A crystal with a specified maximum zone-centre phonon frequency without LO shift from among crystals of space group R-3m

To find a crystal among 13 crystals of space group R-3m with a maximum zone-centre phonon frequency without LO shift of 304.7 cm⁻¹ (within 20.0 cm⁻¹), candidates were calculated one after another at the PET-OMat-S level using UPET 0.3.1.

Table entries below give the bulk modulus of each candidate as known from earlier calculations.

```
candidate    bulk modulus (GPa)
LaMg2Pt9                    161
Nb5CN4                      275
Zr4TiN5                     240
V3Mo2N5                     290
VCr4N5                      230
YAl4N5                      209
Cd4SnSe5                     56
LaPt2Si                     118
SrZrN2                      145
Co3Ge2S2                    108
GdMg2Pt9                    164
Cs2ZrNi3F12                  44
Mn2GaTlCo4                  138
```

Earlier results for crystals of space group R-3m show that those with a higher bulk modulus mostly have a higher maximum zone-centre phonon frequency without LO shift. This guides the choice among the candidates.

1. For the first candidate, VCr4N5, the calculation gives 589.8 cm⁻¹.
2. As the result is too high, LaPt2Si was taken next because of its lower bulk modulus, 118 GPa, and it gives 300.5 cm⁻¹.

With this result, the search has found the crystal it was looking for, after two runs.